Finding the share of Na replaced by Li that gives Na3Sb (P6_3/mmc) a chosen density

For Na3Sb (P6_3/mmc), which share of Na replaced by Li gives a density of 2.89 g/cm³, within 0.02 g/cm³? We answer this with calculations in SIESTA, using LDA. Only the settings 0, 33.3, 66.7, 83.3 and 100 % are available for calculation.

Starting at 33.3 %, we obtain 2.96 g/cm³. This is above the target. With only one result, the direction is not yet known, so a second run at 83.3 % is needed. It yields 3.12 g/cm³.

From the last two runs, a linear estimate places the target near 11 %. The run at 0 %, the nearest available, yields 2.89 g/cm³. This is within the tolerance of the target, and the search is complete.